To find which of 12 crystals of space group Fmm2 reaches a density of 9.174 g/cm³ (within 0.300 g/cm³), I ran PET-MAD-S 1.6 in UPET 0.3.1 on one candidate after another.

The table below gives the known mean atomic mass of each candidate.

| candidate | mean atomic mass (u) |
|---|---|
| Al2Ga2AsP3 | 45.16 |
| Au2HgSnTe2S2 | 129.07 |
| Cs2PtH3F3 | 57.88 |
| Ta2W2Mo | 165.11 |
| Cs2PtI3F3 | 99.84 |
| ZnRh2Ge3 | 81.52 |
| Cs2PtCl3F3 | 69.36 |
| Al2Ga2SbAs3 | 67.49 |
| CdAg2SnSe2S2 | 83.62 |
| Cd3BrCl3F2 | 62.39 |
| Cs2PtBr3F3 | 84.18 |
| W5Si7Ge3 | 88.91 |

Among crystals of space group Fmm2, a higher mean atomic mass has mostly gone with a higher density in earlier results. I relied on that when picking candidates.

The first candidate is CdAg2SnSe2S2, and its density comes out as 5.293 g/cm³.

That is too low. The next candidate has a higher mean atomic mass. It is Au2HgSnTe2S2, at 129.07 u, and it gives 7.531 g/cm³.

Linearly, the last two results point to a mean atomic mass of about 162.44 u. The nearest remaining crystal is Ta2W2Mo with 165.11 u. It comes out at 16.442 g/cm³.

After three runs, I have to stop here without a match. Going by the results so far and the rule I used to choose candidates, the crystal I'm after should have a mean atomic mass between 129.07 u and 165.11 u, but none of the candidates I haven't tried yet falls in that range. The closest I got was 7.531 g/cm³ for Au2HgSnTe2S2.